We look for the pressure at which BaGa2As2 (P2_1/c) has a mean nearest-neighbour distance of 2.63 Å. A deviation of up to 0.01 Å is accepted. The calculations use PET-OMAD-S in UPET 0.3.1. Calculations are available only at 0, 1.5, 3 and 4.5 GPa.

The first setting tried is 0 GPa. The calculation gives 2.65 Å. The last value was too high. It is known that pressure usually brings the atoms closer together. We therefore try 1.5 GPa. With this setting the result is 2.63 Å. That meets the target of 2.63 Å. No further runs are needed.